The defect formation energy of tin vacancies and the search for a target value

Task: find which of 10 tin vacancies has a defect formation energy of 10.5 eV within 0.4 eV, calculating the defect formation energy with MACE-MPA-0 in MACE for one candidate at a time. Earlier calculations give the outward shift of the neighbours of each candidate:

```
candidate	crystal structure	defect	mean outward shift of neighbours (Å)
TiSn3O8	Cmmm	Sn vacancy (site 2 of 2), cell of 23 atoms	0.145
HfSnO4	Cmmm	Sn vacancy, cell of 23 atoms	0.165
CuPd2Sn	P4/mmm	Sn vacancy, cell of 31 atoms	-0.040
Si5Ge3Sn6	Cm	Sn vacancy (site 6 of 6), cell of 27 atoms	-0.672
Si4SnC5	I-4m2	Sn vacancy, cell of 49 atoms	-0.006
SiGeSn2O8	Cmm2	Sn vacancy (site 2 of 2), cell of 23 atoms	0.050
Sn2SeS3	Imm2	Sn vacancy (next to 4 S and 2 Se), cell of 23 atoms	0.062
TiSn3S8	R-3m	Sn vacancy, cell of 23 atoms	-0.194
SnSiO4	I4_1/amd	Sn vacancy, cell of 35 atoms	0.110
Zr5CuSn3	P6_3/mcm	Sn vacancy, cell of 35 atoms	-0.044
```

For tin vacancies, earlier results link a larger outward shift of the neighbours mostly to a higher defect formation energy. The next candidate is picked accordingly. Start with the Sn vacancy in TiSn3O8: 11.1 eV. Too high. Next is the Sn vacancy in SnSiO4, whose outward shift of the neighbours is smaller (0.110 Å). Result: 10.6 eV. The result meets 10.5 eV within the tolerance, and this crystal is the one looked for.